The strain normal to the plane of HfMoN2 (P-6m2) should come to -0.841 %, give or take 0.080 %. We vary the biaxial strain in the (0001) plane and compute the strain normal to the plane with PET-MAD-S 1.6 in UPET. The search is limited to -2, -1, +1 and +2 %. Runs at other settings are not possible.

The first run, at -1 %, gives 0.383 %. So far the result is too high. We know that a crystal that is stretched in a plane usually gets thinner across it. This points to +1 %, which gives -0.365 %. A straight line through the last two points gives about +2.3 %. The nearest available setting is +2 %. It yields -0.882 %. This is within the tolerance, so the search ends.